Calculations at the PBE level with Quantum ESPRESSO were used to find the biaxial strain in the (010) plane for which the band gap of Al2InN3 (Cm) equals 1.750 eV to within 0.040 eV. The available settings are restricted to -2.4, -1.2, 0, +1.2 and +2.4 %.

A first run at 0 % gave 1.657 eV. The first result is below the target, so a second point at -1.2 % was calculated to find the direction of change. A value of 1.847 eV was obtained. The search ends without a suitable setting. The target of 1.750 eV lies between the results for the neighbouring settings -1.2 % and 0 %, but neither of them is within the tolerance. The closest result, 1.657 eV, is obtained with 0 %. Linear interpolation between the two results places the target at approximately -0.6 %.